## Locating a target electron affinity within films that contain germanium

The electron affinity of 15 films that contain germanium is computed candidate by candidate at the PBE level in the unnamed code until a value of 4.69 eV within 0.06 eV is obtained.

Values of the mean nearest-neighbour distance from earlier calculations are given below for all candidates.

| candidate | crystal structure | film | mean nearest-neighbour distance (Å) |
|---|---|---|---|
| Ga2SiGeO7(010) | Cm | 12.2 Å | 1.74 |
| Ge2SnTe2S(010) | Cm | 6.3 Å | 2.63 |
| Ge2BiSbTe5(010) | Cm | 6.2 Å | 2.79 |
| Ag4GeCS6(010) | Cm | 17.7 Å | 2.13 |
| Si2GeO6(001) | – | 8 Å, Ge at the surface | 1.77 |
| Si3Ge4Sn2C(010) | Cm | 3.9 Å | 2.23 |
| ZrGeTe4(110) | Cmc2_1 | 11.6 Å | 2.75 |
| Cu2GeS3(010) | Cc | 11.3 Å | 2.26 |
| Ge2Sb2Te5(010) | Cm | 12.2 Å | 2.80 |
| SiGe2Sn3C6(010) | Cm | 15.3 Å | 1.98 |
| CaMgGe(110) | half-Heusler | 19.2 Å | 2.89 |
| GePb4C3(11-20) | P3m1 | 7.9 Å | 2.33 |
| K2Au2GeSe4(010) | – | 10 Å, Se at the surface | 2.62 |
| Si3Ge2SnC2(11-20) | P3m1 | 9.1 Å | 2.03 |
| ZnGeN2(11-20) | R3m | 9.7 Å | 1.87 |

For films that contain germanium, it is known from earlier results that the electron affinity is mostly smaller where the mean nearest-neighbour distance is larger. This relation is applied when candidates are chosen. For ZnGeN2(11-20), chosen as the starting candidate, the electron affinity is found to be 5.05 eV. The value exceeds the target, so a candidate with a larger mean nearest-neighbour distance is chosen. For Ag4GeCS6(010) (2.13 Å), 4.71 eV is obtained. This crystal is therefore the one sought, and the search was ended after two runs.